This search aims to identify, among 12 crystals of three elements, one whose effective hole mass equals 2.0 mₑ within 0.1 mₑ. The effective hole mass of each candidate is computed individually with r2SCAN in VASP. The geometries were not optimized with the present method. They had been relaxed with PBEsol in advance. The following table gives, for each candidate, the band gap taken from earlier calculations.

```
candidate         structure  band gap (eV)
AlBO3                  R-3c           6.82
In2CdSe4                I-4           1.39
Nb2PbO6               P-31m           2.34
Li5PO                 F-43m           1.28
YAlN2                  C2/m           1.34
BaHfS3     cubic perovskite           0.97
Mn2TeSe                C222           1.54
LuPO4              I4_1/amd           6.81
Al5As4P                 R3m           1.73
MgCd4O5               I-4m2           0.47
YNbO4                 I-4m2           2.31
LuVO4                I4_1/a           2.86
```

Earlier results show a trend for crystals of three elements: those with a larger band gap mostly have a larger effective hole mass. Candidates are chosen with this in mind.

The first calculation concerns In2CdSe4. Its effective hole mass comes out at 0.3 mₑ. To bring the result up, a candidate with a larger band gap is needed. The next calculation is for LuPO4, with a band gap of 6.81 eV, and gives 3.0 mₑ. To bring the result down, a candidate with a smaller band gap is needed. The next calculation is for LuVO4, with a band gap of 2.86 eV, and gives 2.1 mₑ. This lies within the tolerance, and the crystal is accordingly the one being looked for.